The question is at which biaxial strain in the (0001) plane the in-plane stress of Nb2SeS3 (P3m1) reaches 1.897 GPa, within 0.400 GPa. I approached it with PBE+D3(BJ) calculations in VASP. Calculations can only be run at the following settings: -2, -1, +1 and +2 %.

At −1 %, the calculation gives −2.322 GPa.

At this point the result is too low. It is known that more stretching needs more tensile stress, so the search moves to +2 %. This gives 4.147 GPa.

Drawing a straight line through the two most recent points puts the target near +1.0 %, so the next run is at +1 %, the closest setting available, and it yields 2.144 GPa.

This agrees with 1.897 GPa within the tolerance, so no further runs are needed.